Which of 13 crystals that contain cadmium has a band gap of 1.7 eV, to within 0.1 eV? To answer this, candidates are calculated one after another with PBE, using VASP. The table below gives the known mean atomic mass for every candidate.

| candidate | structure | mean atomic mass (u) |
|---|---|---|
| ZnCd3Te2Se2 | P3m1 | 102.0 |
| EuCdTeS | R3m | 106.0 |
| K2Cd2I3Cl3 | P-4m2 | 79.0 |
| KCdCO3F | P-6m2 | 32.9 |
| BeCdTeSe | R3m | 82.0 |
| CdSi2GeO7 | C2 | 32.1 |
| ZnCd3S4 | P-43m | 66.4 |
| ZnCd3PbTe4Se | C222 | 119.9 |
| Cd2BiAsTe6 | P31m | 127.4 |
| Mg2Cd6Se5S3 | Cm | 75.9 |
| Cd2Hg2Te3Se | Pmm2 | 136.0 |
| Cd2SbI | R-3m | 118.4 |
| Zn3CdTeSeS2 | Pmm2 | 72.4 |

Within crystals that contain cadmium, earlier results suggest that the band gap is mostly smaller where the mean atomic mass is higher. The candidates are chosen with this in mind.

1. The search started from BeCdTeSe, for which the calculated band gap is 0.0 eV.
2. Since the value falls short of the target, the next candidate was chosen with a lower mean atomic mass. This is CdSi2GeO7, at 32.1 u, and the result was 2.9 eV.
3. Because the result is too high, a candidate with a higher mean atomic mass followed, namely K2Cd2I3Cl3 with 79.0 u. The calculated value is 1.1 eV.
4. The last two results, taken on a straight line, point to a mean atomic mass of approximately 63.4 u. This is best matched among the remaining crystals by ZnCd3S4, with 66.4 u. The result was 1.2 eV.
5. Because the result is too low, a candidate with a lower mean atomic mass followed, namely KCdCO3F with 32.9 u. The calculated value is 1.7 eV.

As this agrees with the target of 1.7 eV, the crystal in question is the one sought, found after five runs.